## How the biaxial strain in the (001) plane can be chosen to give IrWO5 (Amm2) a required density

The task is to find the biaxial strain in the (001) plane at which IrWO5 (Amm2) has a density of 8.39 g/cm³, allowing a deviation of 0.02 g/cm³. To do so, we perform calculations with PBEsol in VASP 6.6.1. The calculations can be carried out only at the following settings: -1.6, -0.8, 0, +0.8 and +1.6 %.

At 0 %, the calculated value is 8.29 g/cm³.

Our result is too low, and we use what is known to decide the next step. As stretching a crystal usually lowers its density, the appropriate setting is -1.6 %. With it we obtain 8.50 g/cm³.

The last two runs define a straight line, which crosses the target at approximately -0.76 %. At the nearest available setting, -0.8 %, we obtain 8.39 g/cm³.

This is within the tolerance of the target, so the search ends here after three runs.

To close this part, the runs are shown once more in a single table, in the order in which they were done.

```
strain (%),density (g/cm³)
0,8.29
-1.6,8.50
-0.8,8.39
```